This search looks for the pressure at which the volume per atom of TaNbIn2Se4 (P-6m2) equals 21.3 Å³ within 0.1 Å³. Each run is a PBEsol calculation in VASP 6.6.1. Only the following settings can be used for a run: 0, 1.5, 3 and 4.5 GPa.

I start at 0 GPa, which gives 23.0 Å³.

At this point the result was too high. It is known that pressure lowers the volume per atom, so the next run used 1.5 GPa and gave 22.4 Å³.

The straight line through the last two results crosses the target at about 4.2 GPa. At the nearest setting, 4.5 GPa, I get 21.3 Å³.

The value is within the tolerance, which completes the search in three runs.